The target is an electron affinity of 2.29 eV, with a tolerance of 0.10 eV, and the candidates are 14 films with (001) faces. Their electron affinity is calculated one by one with PBE in GPAW 26.7.0. The following table collects the band gap of every candidate, taken from earlier calculations.

| candidate | crystal structure | film | band gap (eV) |
|---|---|---|---|
| ScTaO4(001) | P2/c | 5.2 Å | 3.0 |
| ScAlO3(001) | C2/m | 6.4 Å | 3.9 |
| AgCl(001) | rock salt | 16.9 Å | 1.0 |
| BiSeCl(001) | Pnma | 7.8 Å | 1.8 |
| Ca3Sn2Br10(001) | – | 11 Å, Sn at the surface | 2.9 |
| RbBH4(001) | F-43m | 10.4 Å | 5.6 |
| MgH2(001) | rutile | 9.0 Å | 3.4 |
| YVO4(001) | I4_1/a | 8.5 Å | 2.6 |
| CaSnO3(001) | Pnma | 8.4 Å | 1.3 |
| Sr2ZrHfO6(001) | P2_1/c | 11.7 Å | 3.7 |
| TiWO4(001) | P2/c | 4.9 Å | 1.0 |
| MgSiO3(001) | – | 7 Å, O at the surface | 3.3 |
| HfO2(001) | Pbca | 5.1 Å | 2.8 |
| BiVO4(001) | I4_1/a | 8.8 Å | 1.9 |

The choice was guided by a trend seen in earlier results for films with (001) faces, namely that a larger band gap mostly comes with a smaller electron affinity. Starting with AgCl(001), the calculated electron affinity is 4.54 eV. With the result too high, MgSiO3(001) is chosen next for its larger band gap of 3.3 eV. It gives 3.37 eV. By a linear estimate from the last two runs, the target lies at a band gap of about 5.4 eV. The calculation for the nearest remaining candidate, RbBH4(001) with 5.6 eV, gives 0.93 eV. A straight line through the last two results puts the target at a band gap of about 4.3 eV. Of the remaining candidates, ScAlO3(001) comes nearest, with 3.9 eV, and it gives 2.33 eV. Since this lies within the tolerance, the crystal in question is the one sought, and the search stops after four runs.